For TiMnGa2 (Cmmm), the biaxial strain in the (001) plane is sought at which the volume per atom comes to 14.14 Å³ within 0.02 Å³. The runs use PBEsol in VASP. Calculations are available only at the following settings: 0, +0.75, +1.5 and +2.25 %.

Starting at +1.5 %, the value comes out as 14.26 Å³. The result is too high, and because stretching a crystal usually gives it more volume, the next setting is +0.75 %. It yields 14.15 Å³. This is within the tolerance, which ends the search after two runs.